We look for a crystal with an electron affinity of 4.94 eV, give or take 0.09 eV, among 13 single layers. Each candidate is calculated in turn with r2SCAN+D3(BJ) in VASP 6.6.1. Structural relaxation was done beforehand with PBEsol. The table below gives the band gap for each candidate, taken from earlier calculations.

```
candidate    band gap (eV)
MgZnCl4              5.424
Bi2Te3               1.345
In2Te5               1.339
GeSnPb6I16           2.421
Sn3Se4S2             1.180
Ge3Sn3Se8S4          0.595
Si3As2P              1.741
ZnCdCl4              4.959
GeSn2Se4S2           0.789
Bi2Se3               1.252
CaZnCl4              4.971
SiAs                 1.821
Si3AsP2              1.851
```

In single layers, as earlier results show, the electron affinity mostly decreases as the band gap becomes larger. This served as our guide in the search. The search begins with Ge3Sn3Se8S4. Its electron affinity is 5.50 eV. The result is above the target. We therefore pick Si3As2P, whose band gap is larger at 1.741 eV, and obtain 3.88 eV. The next candidate is chosen with a straight line through the last two results, which meets the target at a band gap of about 0.991 eV. This is closest to Sn3Se4S2 (1.180 eV), which gives 5.17 eV. A straight-line estimate through the latest two results gives a band gap of about 1.280 eV. Of the candidates not yet calculated, Bi2Se3 lies nearest, at 1.252 eV, and yields 4.93 eV. This crystal therefore meets the requirement, which completes the search after four runs.